We searched 11 films that contain antimony for one with an ionisation energy of 1.2 eV, within 0.1 eV, computing the ionisation energy of each candidate in turn with PW91 in SIESTA 5.4.2. Each structure was first relaxed with PBEsol, and these calculations started from the result.

The table below lists the band gap of each candidate, as known from earlier calculations.

```
candidate          crystal structure                    film  band gap (eV)
Al3Ga2Sb5(100)                    C2                   9.7 Å          0.539
In3SbAs2(100)                  I-4m2                   8.9 Å          0.784
GaIn2SbAs2(11-20)               P3m1                   6.5 Å          0.343
Li2NbSbO6(010)                  Amm2                  13.3 Å          1.537
Si4SbN3O2(110)                     –  9 Å, Sb at the surface          0.680
ZnSnSbAs(11-20)                  R3m                   4.3 Å          0.721
In2SbP(11-20)                   P3m1                   4.4 Å          1.645
K3SbS4(001)                    I-43m                  11.5 Å          2.217
Rb3Sb(0001)                 P6_3/mmc                  22.3 Å          0.336
GaIn4Sb5(100)                   Imm2                   9.1 Å          0.793
Ga3SbAs2(100)                     C2                   6.2 Å          0.266
```

Earlier results for films that contain antimony show that those with a larger band gap mostly have a higher ionisation energy, which guides the choice among these candidates. The search began with ZnSnSbAs(11-20), with a result of 4.9 eV. The result exceeds the target, so the next choice was Rb3Sb(0001), with its smaller band gap of 0.336 eV. It gives 1.2 eV. That is close enough to the target, 1.2 eV, and the search ends with this crystal after two runs.